Finding the biaxial strain in the (0001) plane at which Al2O3 (R-3c) reaches the wanted band gap

Using PBEsol in VASP 6.6.1, we search for the biaxial strain in the (0001) plane at which the band gap of Al2O3 (R-3c) equals 6.31 eV within 0.02 eV. Runs are possible only at -2.25, -1.5, -0.75 and 0 %.

Starting at 0 % gives 6.03 eV. Result of the first run: too low, at the end of the range of settings. The search therefore continues on the one remaining side, with -1.5 %, which gives 6.32 eV. That lies within tolerance of the target of 6.31 eV. The search ends after two runs. Between the runs, linear interpolation places exactly 6.31 eV at about -1.448 %.